Among 8 films that contain oxygen, one with an electron affinity of 3.976 eV, within 0.200 eV, is sought. Candidates are calculated one at a time with vdW-DF2 in SIESTA 5.4.2. Geometries come from a prior relaxation with PBE. The table lists the band gap of each candidate, as obtained in earlier calculations.

| candidate | crystal structure | film | band gap (eV) |
|---|---|---|---|
| SiGeO4(110) | C222_1 | 10.2 Å | 3.735 |
| LiNbO3(10-11) | R-3 | 13.0 Å | 3.579 |
| KCaCO3F(11-20) | P-6m2 | 7.7 Å | 3.761 |
| GeSnO4(010) | Cmmm | 10.0 Å | 0.653 |
| BaSeO4(100) | Pnma | 13.7 Å | 3.329 |
| TiVO4(010) | Cmmm | 6.6 Å | 0.174 |
| MgTi2O5(001) | Cmcm | 10.1 Å | 2.106 |
| TiGeO4(010) | Cmmm | 9.8 Å | 0.608 |

For films that contain oxygen, earlier results link a larger band gap mostly to a smaller electron affinity. The search uses this to choose candidates.

First candidate: GeSnO4(010), giving 6.731 eV. This is too high, so a crystal with a larger band gap comes next: BaSeO4(100), with 3.329 eV. It gives 2.430 eV. By a straight line through the last two results, the target lies at a band gap of about 2.367 eV. MgTi2O5(001) (2.106 eV) is nearest and yields 4.125 eV. With the result inside the tolerance of the target, this crystal is the one sought. The search took three runs.